At which strain along [11-20] under uniaxial stress does the volume per atom of NdIr3B2 (P6/mmm) reach 13.736 Å³, within 0.010 Å³? Calculations with MACE-MPA-0 in MACE answer the question. Calculations are available only at -2.4, -1.2, 0, +1.2 and +2.4 %.

The first run, at +1.2 %, gives 13.923 Å³. So far the value is too high. It is known that stretching a crystal usually gives it more volume, and this points to -1.2 % as the next setting. The calculation there gives 13.792 Å³.

On a straight line through the last two runs, the target falls at roughly -2.2 %. The next run is therefore at -2.4 %, which gives 13.729 Å³. Since the value is now within the tolerance, no further runs are needed. The search took three runs in all.